For 14 films that contain silicon, the task is to find one whose ionisation energy equals 6.43 eV within 0.10 eV, by calculating the ionisation energy of single candidates in GPAW with HSE06@PBE. All structures were relaxed beforehand with r2SCAN, and these geometries were kept for the present calculations.

The table below lists the band gap of the candidates, as determined in earlier calculations.

```
candidate,crystal structure,film,band gap (eV)
ZnSiN2(100),Pna2_1,5.2 Å,3.6
HfSiO4(010),Cmmm,16.4 Å,3.4
ZnSiP2(110),I-42d,9.5 Å,1.7
Si3Ge2(001),C2/m,"10.7 Å, H-capped",1.9
Si2Ge3Sn(100),I-4m2,"4.1 Å, H-capped",2.1
BeSiAs2(110),I-42d,3.8 Å,2.0
SiGe(11-20),wurtzite,"11.9 Å, H-capped",1.8
SiGe4(100),C2/m,"17.2 Å, H-capped",1.3
SiO2(100),rutile,8.4 Å,6.7
Si2N2O(110),Cmc2_1,14.2 Å,5.3
Si3As3N(0001),P6_3/m,3.8 Å,2.9
CaLi2SiO4(100),I-42m,7.6 Å,5.4
Si4GeSn(11-20),P3m1,"6.1 Å, H-capped",2.1
Sr2HfSiO6(110),Fm-3m,8.2 Å,2.8
```

Earlier results for films that contain silicon show that those with a larger band gap mostly have a higher ionisation energy. This is used to guide the choice of candidates.

Starting with Si3Ge2(001), a value of 5.20 eV was obtained. Being below the target, the result points to a larger band gap. For HfSiO4(010) (band gap 3.4 eV), the calculation gave 8.31 eV. Joining the last two results by a straight line, the target corresponds to a band gap of approximately 2.5 eV. The calculation for Sr2HfSiO6(110), the nearest remaining candidate at 2.8 eV, gave 6.35 eV. The result lies within the tolerance, and the crystal is taken as the one that was looked for.